## Setting the Debye temperature of CsF (rock salt) through the choice of share of Cs replaced by Rb

The aim is the share of Cs replaced by Rb that brings the Debye temperature of CsF (rock salt) to 193 K, within 3 K. Calculations with PBEsol in VASP 6.6.1 answer this. The accessible settings are limited to 0, 25, 50, 75 and 100 %.

We start at 100 %, which gives 228 K. The value from the first run, made at an extreme setting, exceeds the target. The search therefore moves to the settings on one side, starting with 50 %, which gives 193 K. This meets the target within tolerance, which ends the search.